Selecting among crystals of space group Cmmm that contain fluorine by band gap

Among 8 crystals of space group Cmmm that contain fluorine, the one with a band gap of 1.9 eV, within 0.1 eV, was sought by calculating one candidate after another with r2SCAN in VASP 6.6.1. The following table gathers the volume per atom of the candidates, taken from earlier calculations.

<table>
<tr><th>candidate</th><th>volume per atom (Å³)</th></tr>
<tr><td>Ca2OF2</td><td>14.4</td></tr>
<tr><td>Tl6SiGeF14</td><td>16.7</td></tr>
<tr><td>Na2YSe2F</td><td>24.0</td></tr>
<tr><td>Pb2OF2</td><td>17.8</td></tr>
<tr><td>Y2PF3</td><td>23.9</td></tr>
<tr><td>Na2YS2F</td><td>21.8</td></tr>
<tr><td>Na2YTe2F</td><td>28.5</td></tr>
<tr><td>Sr2OF2</td><td>17.0</td></tr>
</table>

The choice of candidates was guided by a trend seen earlier for crystals of space group Cmmm that contain fluorine: where the volume per atom is larger, the band gap is mostly smaller.

1. Na2YTe2F is taken first, and its band gap comes to 1.3 eV.
2. Since the result lies below the target, the next candidate has a smaller volume per atom. It is Na2YSe2F, at 24.0 Å³, and it gives 1.7 eV.
3. From a straight line through the last two results, the target should lie at a volume per atom of about 21.8 Å³. Among the remaining crystals, Na2YS2F, at 21.8 Å³, is closest and gives 1.9 eV.

This is the crystal the search was looking for, so no further candidates were examined.